For Bi2Sb2Te3Se3 (C2/m), the strain along [100] under uniaxial stress was sought at which the volume per atom equalled 29.914 Å³ to within 0.020 Å³. The volume per atom was calculated with PBEsol using VASP. The calculations were restricted to -3, -2, -1 and 0 %, and no other settings were available.

The first run, at 0 %, gave 30.154 Å³. The current value was too high, and because stretching a crystal usually gives it more volume, the search turned to the side this implied. At −1 % the result was 30.035 Å³.

Drawing a straight line through the two most recent results gave an estimate of about −2.0 %. At −2 %, the nearest setting available, the value was 29.915 Å³. As this was within the tolerance, the search stopped at that point.